For 11 crystals of four elements, the question is which one reaches an elastic constant C11 of 65.1 GPa within 10.0 GPa. One candidate after another is calculated with PBE, using VASP. Values of the formation energy, taken from earlier calculations, are shown for every candidate in the table.

```
candidate,structure,formation energy (eV/atom)
BaZr2PbO6,P4/mmm,-2.88
Sr2HfGeO6,Fm-3m,-2.83
YScAlN3,P3m1,-1.46
NaLaBiI,P4/mmm,-1.09
KLaZr2O6,Fm-3m,-3.11
BaZnAsF,P4/nmm,-1.91
CsPbBr2Cl,P4/mmm,-1.44
Al2CuAgS4,I-4,-0.78
BaSc2B2O7,R32,-2.99
TaPbAsO6,P312,-1.87
AlGaAg2Te4,I-4,-0.32
```

Earlier results for crystals of four elements show that those with a higher formation energy mostly have a lower elastic constant C11, and this guides the choice.

Calculation begins with BaSc2B2O7, which gives 108.9 GPa. Too high a result leads to Sr2HfGeO6, a candidate with a higher formation energy (−2.83 eV/atom). The calculation gives 298.4 GPa. Contrary to the rule of thumb, Sr2HfGeO6 gives a value further from the target, which shows that the formation energy is not the only factor. Further candidates are calculated. A higher formation energy is needed after this high result, and NaLaBiI, at −1.09 eV/atom, is calculated next, giving 59.0 GPa. With this value inside the tolerance, the search is complete after three runs.